### Finding the pressure that gives CdPtH6 (R-3) the wanted lattice parameter a

For CdPtH6 (R-3), I look for the pressure that brings the lattice parameter a to 4.3384 Å, with a tolerance of 0.0100 Å. Each run is a PBEsol calculation in GPAW. For this question, I am limited to 0, 1.5, 3 and 6 GPa.

I begin at 0 GPa, which gives 4.5396 Å.

My result is too high at this point. Since pressure usually shortens the lattice parameters, the next setting should be 3 GPa. It gives 4.4151 Å.

If I draw a straight line through the last two results, it meets the target near 4.8 GPa. I run the closest available setting, 6 GPa, and obtain 4.3348 Å.

That is close enough to the target of 4.3384 Å, and I stop after three runs.